The lattice parameter a of MgGeN2 (Pna2_1) should come to 5.4364 Å, within 0.0100 Å. I search over the share of Ge replaced by Si, with PBEsol in VASP 6.6.1. The available settings are 0, 25, 50, 75 and 100 %, and nothing in between.

Starting point 0 %. Result: 5.4988 Å. Since the first run sat at an extreme setting and gave too high a value, only one direction is left to search. The next run used 50 %. It gave 5.3868 Å. A straight line through the last two runs reaches the target at about 28 %. The nearest setting available is 25 %, which gives 5.4418 Å. This result is within the tolerance, so no further runs are needed.